Searching among crystals that contain gallium for a target density

Which of these 8 crystals that contain gallium has a density of 5.3 g/cm³, give or take 0.1 g/cm³? We work through them one by one with MACE-MPA-0 runs in MACE. We already have the mean atomic mass for all candidates, listed here:

| candidate | mean atomic mass (u) |
|---|---|
| AlGa4As4P (Imm2) | 64 |
| Ga3As2N (Imm2) | 62 |
| GaAuGeTe3Se (P1) | 114 |
| GaCuSe2 (I-42d) | 73 |
| Sr2GaSbO6 (P4/mmm) | 46 |
| ScHfAlGa (Imma) | 80 |
| GaBi2SbTe6 (Cm) | 138 |
| AlGa2InAs2P2 (Pm) | 62 |

Earlier work on crystals that contain gallium suggests a rule of thumb: where the mean atomic mass is higher, the density is mostly higher too. We follow it here.

First candidate: AlGa2InAs2P2, with a density of 4.3 g/cm³. Below target. Next is GaCuSe2, with a higher mean atomic mass (73 u). Result: 5.3 g/cm³. This is the crystal we were looking for, found after two runs.